**Locating the pressure at which GaCo2Sn (P4/mmm) reaches a target lattice parameter a**

At which pressure does the lattice parameter a of GaCo2Sn (P4/mmm) reach 2.9856 Å, within 0.0030 Å? This is answered with PBE calculations in GPAW 26.7.0. The available settings are limited to 0, 3, 6 and 9 GPa.

First run, at 0 GPa: 3.0337 Å. The last result was too high. Given that pressure usually shortens the lattice parameters, 3 GPa is chosen next. It yields 3.0136 Å.

A straight line through the last two runs reaches the target at about 7.2 GPa. The nearest available setting, 6 GPa, gives 2.9955 Å. The last two runs, joined by a straight line, put the target near 7.6 GPa. The run at 9 GPa, the closest setting available, gives 2.9787 Å. The search ends without a match. Settings 6 GPa and 9 GPa are adjacent and bracket the target of 2.9856 Å. Neither result is within tolerance. Closest: 9 GPa, with 2.9787 Å. A straight line between them gives about 7.8 GPa.